**Finding the biaxial strain in the (11-20) plane that gives TiCrC2 (R-3m) a target in-plane stress**

Using SevenNet-l3i5 in SevenNet 0.13.0, we looked for the biaxial strain in the (11-20) plane at which the in-plane stress of TiCrC2 (R-3m) equals -7.0 GPa to within 0.7 GPa. Only the settings -1.6, -0.8, +0.8 and +1.6 % are available for runs, so the search is limited to these.

The first run, at +0.8 %, gives 3.3 GPa. Our current value is too high. Physics points the way here: more stretching needs more tensile stress. Following that, we moved to -0.8 % and obtained -3.5 GPa. A straight line through the last two runs reaches the target at about -1.62 %. The nearest available setting is -1.6 %, and it gives -7.1 GPa. The result is within the tolerance, which completes the search after three runs.